Matching a wanted mean nearest-neighbour distance within a set of crystals that contain tellurium

Among 12 crystals that contain tellurium, one with a mean nearest-neighbour distance of 2.54 Å, within 0.01 Å, is sought. Calculations with r2SCAN+D3(BJ) in VASP 6.6.1 are run one candidate at a time. The following table lists the candidates with their mean atomic mass, known beforehand.

```
candidate,structure,mean atomic mass (u)
Ga4TeSeS2,Cm,68.70
Zr3Te2Se2S2,C2,83.44
TaTe2,C2/m,145.38
BiSb3Te2Se4,Cm,114.53
Bi6Te3Se4S2,P-1,134.45
ZrPt2Te3Se3,Cm,122.34
Al2TeSe,P-3m1,65.13
ZrHfSnTe6,P3m1,128.22
HfTeSe,C2/m,128.35
WTeS,R3m,114.50
P2Te2Se,R-3m,79.22
BiSbTeSe2,P2/m,123.26
```

Earlier results for crystals that contain tellurium show a trend. Those with a higher mean atomic mass mostly have a larger mean nearest-neighbour distance. We use this to guide the choice.

1. First, Bi6Te3Se4S2 is calculated. The result is 2.87 Å.
2. Too high. A crystal with a lower mean atomic mass is next. P2Te2Se has 79.22 u and gives 2.70 Å.
3. The result is above the target. The next choice is Al2TeSe, with a lower mean atomic mass of 65.13 u. It gives 2.54 Å.

This crystal is the one we looked for. The search ends here.